For TiN (rock salt), we look for the strain along [110] under uniaxial stress that gives a Fermi velocity of 7.307 ×10⁵ m/s, accepting a deviation of 0.001 ×10⁵ m/s. The runs are done with FLEUR at the WC level. Before these calculations, all structures were relaxed with PBEsol. Each run must use one of the settings -0.75, 0, +0.75 and +1.5 %. Other settings are not available.

We begin with 0 %, which yields 7.304 ×10⁵ m/s. The result lies below the target. Since one run gives no direction, we probe at -0.75 % and get 7.307 ×10⁵ m/s. The target is reached within the tolerance after two runs, and the search is complete.